Target formation energy among crystals that contain gallium

A crystal with a formation energy of -0.65 eV/atom, within 0.05 eV/atom, is sought among 12 crystals that contain gallium. One candidate at a time is calculated with r2SCAN in VASP. The mean atomic mass is available for all candidates and appears in the following table.

\begin{tabular}{lrr}
\hline
candidate & structure & mean atomic mass (u) \\
\hline
GaCuS2 & I-42d & 49.35 \\
Ga4Sb3As & Cm & 89.89 \\
GaSiCN & P3m1 & 30.96 \\
Ga3In5Te8 & C2 & 112.75 \\
AlGaInSb3 & P1 & 96.13 \\
HfTi5Ga4 & P4/m & 69.67 \\
Ga5BAs2N4 & P3m1 & 47.11 \\
ZnGa2Se4 & I-4 & 74.39 \\
Al3GaIn2Sb3As3 & Cm & 80.86 \\
Ga8P3N5 & P3m1 & 45.05 \\
Sc3AlGaN5 & Cmcm & 30.16 \\
PrGaO3 & cubic perovskite & 51.73 \\
\hline
\end{tabular}

The choice of candidates is guided by earlier results for crystals that contain gallium. In these, the formation energy is mostly higher when the mean atomic mass is higher.

Starting with ZnGa2Se4, the result is -0.77 eV/atom. The result is below the target. A higher mean atomic mass is chosen next: Ga4Sb3As, with 89.89 u, which gives -0.27 eV/atom. Drawing a straight line through the last two results gives a mean atomic mass near 78.11 u. Al3GaIn2Sb3As3, with a mean atomic mass of 80.86 u, is the nearest candidate left and yields -0.32 eV/atom. By the search rule and the results so far, the wanted crystal should have a mean atomic mass from 74.39 u to 80.86 u. Among the untried candidates, none has a mean atomic mass in this range. The search therefore ends here. The closest result is -0.77 eV/atom, obtained for ZnGa2Se4.